At what biaxial strain in the (0001) plane does the mean nearest-neighbour distance of SiGe2Sn (R3m) come to 2.4628 Å, within a tolerance of 0.0030 Å? This is settled by calculations at the AM05 level in SIESTA. Calculations are, however, available only at -3, -1.5, 0, +1.5 and +3 %, so the answer must be drawn from these settings alone.

We begin at +3 %, which gives 2.5071 Å. +1.5 % is the setting taken next. The reasoning is straightforward: the value is at present too high, and stretching a crystal usually moves its atoms apart. At +1.5 % the calculation gives 2.4918 Å. A linear estimate from the last two points places the target near -1.3 %, so the next run is at -1.5 %, the closest setting available. It gives 2.4631 Å. This falls within the tolerance, and the search concludes after three runs.